# Selecting a crystal with a target ionisation energy from films that contain nitrogen

Calculations with PBE+D4 in CP2K are used to search 12 films that contain nitrogen for one whose ionisation energy comes to 5.6 eV, allowing a deviation of 0.1 eV, with one candidate calculated at a time. The calculations start from crystal structures that had already been relaxed with PBEsol. Earlier calculations have already provided the band gap for every candidate, and these values are collected below.

```
candidate        crystal structure                    film  band gap (eV)
Si2N2O(010)                 Cmc2_1                   5.5 Å            2.6
GaAl3N4(11-20)                P3m1                   6.3 Å            2.6
CsCNO(001)                    Pnma                  11.2 Å            4.5
AlGaPN(11-20)                 P3m1                   7.0 Å            1.1
GaIn2As2N(100)                Imm2                   3.8 Å            1.6
In2AsN(11-20)                 P3m1                   5.8 Å            0.4
AlN(001)                 rock salt                   4.0 Å            3.2
Ga3In3As5N(100)                  –  12 Å, N at the surface            0.6
GaN(10-10)                wurtzite                   8.3 Å            1.7
Al2In3As4N(010)                R3m                   8.1 Å            0.8
GaAlN2(11-20)                 P3m1                   9.4 Å            2.4
InAlN2(11-20)                 P3m1                   5.0 Å            0.8
```

Among films that contain nitrogen, a larger band gap has mostly gone together with a higher ionisation energy in earlier results, which provides a guide for the search.

Starting with AlN(001), the calculation gives an ionisation energy of 5.1 eV. The result is too low, so a candidate with a larger band gap is needed, and CsCNO(001), at 4.5 eV, gives 5.6 eV. It follows that this is the crystal being looked for, found after two runs.